## Finding the biaxial strain in the (010) plane at which MnSnBi (Fmmm) reaches a target maximum atomic spin moment

At which biaxial strain in the (010) plane does the maximum atomic spin moment of MnSnBi (Fmmm) reach 3.188 μB, within 0.005 μB? This question is answered by calculations with WC in FLEUR MaX-R8.1. The calculations use structures that had previously been relaxed with PBE. Only the settings -2.25, -1.5, -0.75 and 0 % can be used in the calculations.

We begin at 0 % and obtain 3.220 μB. An initial value above the target, obtained at the limit of the range, left settings on only one side to try. Next was -1.5 %: 3.156 μB. A straight line through the last two runs reaches the target at about -0.75 %. The nearest available setting is -0.75 %, which gives 3.188 μB. Since this is within the tolerance, the search is complete.